### Candidate films with (111) faces for a prescribed surface energy

Out of 13 films with (111) faces, one is sought whose surface energy equals 2.16 J/m² within 0.06 J/m². The surface energy is computed candidate by candidate with PET-OMat-S in UPET 0.3.1. The table below lists the mean nearest-neighbour distance for each candidate. These values come from earlier calculations.

```
candidate	crystal structure	film	mean nearest-neighbour distance (Å)
Al2Pt(111)	antifluorite	17.0 Å	2.5514
Ni(111)	fcc	6.1 Å	2.4593
Fe3Ge(111)	Cu3Au type	4.2 Å	2.4717
Ni3Si(111)	Cu3Au type	8.0 Å	2.4436
Ti(111)	fcc	9.5 Å	2.8135
Mn8N(111)	Fm-3m	12.4 Å	2.0333
Cr(111)	bcc	6.5 Å	2.3518
Ti3Ag(111)	Cu3Au type	4.7 Å	2.7572
La3In(111)	Cu3Au type	11.7 Å	3.4518
ZrIr3(111)	Cu3Au type	13.8 Å	2.7671
CeB6(111)	Pm-3m	4.7 Å	1.7868
CoPd3(111)	Cu3Au type	4.5 Å	2.5814
FeCo3(111)	Cu3Au type	4.0 Å	2.4228
```

In films with (111) faces, the surface energy and the mean nearest-neighbour distance have mostly varied in opposite directions in earlier results. The search relies on this tendency when choosing candidates.

1. The first candidate is Fe3Ge(111). Its surface energy comes out as 1.58 J/m².
2. Too low a value calls for a smaller mean nearest-neighbour distance. The candidate Mn8N(111), with 2.0333 Å, is calculated next and gives 2.59 J/m².
3. Fitting a straight line through the last two results points to a mean nearest-neighbour distance of about 2.2199 Å. Cr(111) is the closest candidate left, at 2.3518 Å, and gives 3.61 J/m².
4. For Cr(111), the value moved the wrong way. The mean nearest-neighbour distance alone does not determine the result. Further candidates are examined. Since the result is too high, a candidate with a larger mean nearest-neighbour distance is chosen. Ni(111) has a mean nearest-neighbour distance of 2.4593 Å and gives 2.06 J/m².
5. A linear estimate based on the two most recent results suggests a mean nearest-neighbour distance of about 2.4524 Å. The nearest remaining crystal is Ni3Si(111), whose mean nearest-neighbour distance is 2.4436 Å. It gives 1.87 J/m².
6. With Ni3Si(111), the value moved away from the target instead of toward it. The mean nearest-neighbour distance does not account for everything. The search is continued. Since the result is too low, a candidate with a smaller mean nearest-neighbour distance is chosen. FeCo3(111) has a mean nearest-neighbour distance of 2.4228 Å and gives 2.14 J/m².

It meets the target of 2.16 J/m² within the tolerance. The search ends after six runs.